A target shear modulus among crystals that contain scandium

Which of 10 crystals that contain scandium has a shear modulus of 49.0 GPa, within 5.0 GPa? Candidates are calculated one at a time with PET-MAD-S 1.6+D3(BJ) using UPET. Earlier calculations give the formation energy for every candidate. They are listed here.

| candidate | formation energy (eV/atom) |
|---|---|
| YSc5N6 (P2/m) | -2.235 |
| Y6ScAlN8 (C2/m) | -1.921 |
| ScInN2 (R3m) | -1.032 |
| YSc2InN4 (P2/m) | -1.648 |
| BaScGeH (P-6m2) | -0.723 |
| YSc2N3 (Immm) | -2.172 |
| Sc2GaN3 (P-3m1) | -1.623 |
| ScSbTeSe2 (P2/m) | -0.947 |
| Sc5AlIn2N8 (P2) | -1.592 |
| YSc2Al3N6 (P2/m) | -1.613 |

Earlier results for crystals that contain scandium show a trend. Those with a higher formation energy mostly have a lower shear modulus. This trend guides the choice of candidates.

The first candidate is Sc2GaN3. Its shear modulus comes out as 130.6 GPa.

The result is above the target. The next candidate should have a higher formation energy. That is BaScGeH, at -0.723 eV/atom, which gives 32.4 GPa.

A linear estimate from the last two results points to a formation energy near -0.875 eV/atom. The closest remaining candidate is ScSbTeSe2 (-0.947 eV/atom). Its result is 20.6 GPa.

ScSbTeSe2 did not follow the tendency. Its result is further from the target. The formation energy is not the whole story, and the search goes on. Since the result is below the target, I picked ScInN2, whose formation energy is lower, at -1.032 eV/atom. It came out at 47.9 GPa.

This crystal reaches 49.0 GPa within the tolerance. The search stops here.